# Setting the effective hole mass of Sc2GaInS6 (Cm) by biaxial strain in the (001) plane

Which biaxial strain in the (001) plane gives Sc2GaInS6 (Cm) an effective hole mass of 0.58 mₑ? A deviation of up to 0.01 mₑ is accepted. The effective hole mass is calculated with LDA in SIESTA. PBEsol was used for the relaxation that preceded these calculations. The choice of setting is limited to -2, -1, 0, +1 and +2 %.

The first run, at -1 %, gives 0.61 mₑ. The value is too high. One run cannot tell the direction. We try +1 % next and get 0.68 mₑ.

The linear estimate from the last two runs is about -1.9 %. We take -2 %, the nearest available, and obtain 0.58 mₑ. This is within the tolerance. The search ends.